Search among crystals that contain aluminium for a target phonon-limited hole mobility at 300 K

Among 11 crystals that contain aluminium, one with a phonon-limited hole mobility at 300 K of 279.58 cm²/(V s) (tolerance 20.00 cm²/(V s)) is sought. Each candidate is calculated in turn at the PBEsol level in Quantum ESPRESSO. For the mobility, the bands were fitted to HSE06 in VASP, and the electron–phonon couplings come from a GGA in Quantum ESPRESSO. Values of effective hole mass for each candidate, from earlier calculations, are listed below.

```json
[
  {"candidate": "ScAlN2", "structure": "P4/mmm", "hole mass (mₑ)": 0.270},
  {"candidate": "AlSb", "structure": "wurtzite", "hole mass (mₑ)": 0.210},
  {"candidate": "AlB2PN2", "structure": "P3m1", "hole mass (mₑ)": 0.372},
  {"candidate": "GaAlP2", "structure": "P-4m2", "hole mass (mₑ)": 0.269},
  {"candidate": "GaAlAs2", "structure": "P-4m2", "hole mass (mₑ)": 0.150},
  {"candidate": "Al2GaBN4", "structure": "I-42m", "hole mass (mₑ)": 0.600},
  {"candidate": "AlInAsP", "structure": "Pmm2", "hole mass (mₑ)": 0.176},
  {"candidate": "AlSb", "structure": "zinc blende", "hole mass (mₑ)": 0.174},
  {"candidate": "Al2AsP", "structure": "P3m1", "hole mass (mₑ)": 0.325},
  {"candidate": "Al2SbP", "structure": "P-4m2", "hole mass (mₑ)": 0.234},
  {"candidate": "AlAs", "structure": "wurtzite", "hole mass (mₑ)": 0.280}
]
```

For crystals that contain aluminium, earlier results indicate that a larger effective hole mass mostly goes with a lower phonon-limited hole mobility at 300 K. The next candidate is chosen on this basis.

1. The first candidate is AlAs. Its phonon-limited hole mobility at 300 K comes out as 237.69 cm²/(V s).
2. Below target. Next is GaAlP2, with a smaller effective hole mass (0.269 mₑ). Result: 134.44 cm²/(V s).
3. The result for GaAlP2 moved away from the target, contrary to the rule of thumb, so the effective hole mass is not the only factor. The search continues. Since the value is below the target, AlInAsP is chosen next for its smaller effective hole mass of 0.176 mₑ. It yields 278.92 cm²/(V s).

With 278.92 cm²/(V s), AlInAsP meets the target. No further candidates are calculated.